Among 9 crystals that contain copper, one with a transverse speed of sound of 1.55 km/s, within 0.03 km/s, was sought. Each candidate was calculated in turn with PET-OMat-S in UPET.

The mean atomic mass of every candidate was already known and is listed below.

| candidate | mean atomic mass (u) |
|---|---|
| CuAg3Au2Sn2 (Amm2) | 127 |
| Cu3Mo2 (P4/nmm) | 77 |
| NiCuSbAs (P3m1) | 80 |
| Al5Ni2CuRu2 (P2/m) | 52 |
| CuAg3Sn2 (Immm) | 104 |
| MgCd3Cu2O6 (P31m) | 49 |
| Ni3CuAg2 (P3m1) | 76 |
| NiCuRh4S8 (F-43m) | 56 |
| NiCuAu2Sn2 (Immm) | 126 |

For crystals that contain copper, earlier results indicated that the transverse speed of sound is mostly lower where the mean atomic mass is higher. This was used to pick candidates.

1. The search started from Al5Ni2CuRu2, which gave 3.60 km/s.
2. To bring the value down, a higher mean atomic mass was needed. CuAg3Au2Sn2, with a mean atomic mass of 127 u, came next and gave 1.00 km/s.
3. The straight line through the two latest results met the target at a mean atomic mass of about 111 u, and CuAg3Sn2, at 104 u, was the nearest candidate left. It gave 1.61 km/s.
4. This was too high, so a crystal with a higher mean atomic mass came next: NiCuAu2Sn2, with a mean atomic mass of 126 u. It gave 1.53 km/s.

With this, the crystal matching 1.55 km/s had been found, after four runs.